Runs with PBE+D3(BJ) in GPAW determine at which biaxial strain in the (0001) plane the maximum atomic spin moment of V2Sn3Se2S8 (P3m1) equals 1.226 μB, within 0.010 μB. Only the settings -3, -1.5, 0, +1.5 and +3 % are available for runs.

A first run at 0 % returns 1.197 μB. To find the direction after a result below the target, we run at +1.5 % and obtain 1.262 μB. Both neighbouring settings, 0 % and +1.5 %, miss the tolerance, although their results lie on either side of the target of 1.226 μB. Of the two, 0 % is closer, with 1.197 μB. A linear estimate puts the target at about +0.7 %.